Calculations with PET-OMat-S+D3(BJ) in UPET are used to find the pressure at which the density of AlInAsP (Pmm2) equals 4.301 g/cm³ within 0.006 g/cm³. Only the settings 0, 0.5, 1 and 1.5 GPa are available for calculation, and no values in between can be run.

A first run at 0 GPa yields 4.284 g/cm³. It is known that pressure raises the density. Because the current value is too low, the next run used 1 GPa and obtained 4.345 g/cm³. A linear estimate puts the target at roughly 0.28 GPa, so the next run is at 0.5 GPa, the closest setting. It gives 4.315 g/cm³. No available setting meets the tolerance. The target of 4.301 g/cm³ falls between the results of the adjacent settings 0 GPa and 0.5 GPa, with 0.5 GPa the closer at 4.315 g/cm³. By linear interpolation the target would be reached at about 0.27 GPa.